# Adjusting biaxial strain in the (0001) plane to reach a target band gap in Na3BrCl2 (P-6m2)

This entry records a search for the biaxial strain in the (0001) plane at which Na3BrCl2 (P-6m2) has a band gap of 3.868 eV, to within 0.002 eV. All runs use PBEsol in the unnamed code. Only the settings -3, -1.5, 0, +1.5 and +3 % were available for the calculations.

The initial run at 0 % returned 3.847 eV. The value falls short of the target, and one run alone does not indicate the direction. A second run at -3 % gave 3.768 eV. The last two results, joined by a straight line, indicate roughly +0.8 %. At +1.5 %, the closest setting, the result was 3.864 eV. The last step went in the right direction but not far enough. The next run, at +3 %, gave 3.868 eV. This result falls within the accepted tolerance around the target of 3.868 eV. No further setting was tested.